The aim is the biaxial strain in the plane normal to [110] that brings the shortest interatomic distance of Si (diamond) to 2.374 Å, within 0.001 Å. Calculations with PBEsol in the unnamed code answer this. Calculations are available only at 0, +0.35, +2.5 and +3.35 %.

The first run, at +2.5 %, gives 2.369 Å. The value so far is too low. Since stretching a crystal usually moves its atoms apart, the next setting is +3.35 %, which gives 2.374 Å. The result matches the target of 2.374 Å within tolerance, and no further runs are needed.